Among 10 crystals that contain caesium, the workflow searches for one with a band gap of 2.4 eV within 0.1 eV. The band gap is obtained from TASK calculations in VASP, one candidate at a time. The calculations start from structures that were relaxed earlier with PBEsol.

For all candidates, the mean atomic mass is available before the search begins. The values are as follows.

```
candidate           mean atomic mass (u)
CsTaCl3 (P6_3/mmc)                    84
CsVSb (P4/nmm)                       102
CsNbS3 (Amm2)                         64
CsNa2Bi (Heusler)                     97
CsNa2P (Heusler)                      52
CsMnSb (P4/nmm)                      103
CsVCl3 (P6_3/mmc)                     58
CsHfSb (P4/nmm)                      144
CsNbCl3 (P6_3/mmc)                    66
CsNa2As (Heusler)                     63
```

In earlier results for crystals that contain caesium, the band gap mostly falls as the mean atomic mass rises, so that a higher mean atomic mass goes with a smaller band gap. The candidates are chosen accordingly. The first candidate is CsTaCl3, with a calculated band gap of 0.0 eV. Because the value is too low, the search turns to CsNa2P, which has a lower mean atomic mass (52 u). The calculation gives 2.5 eV. With this result inside the tolerance, the crystal is identified, and the workflow stops after two runs.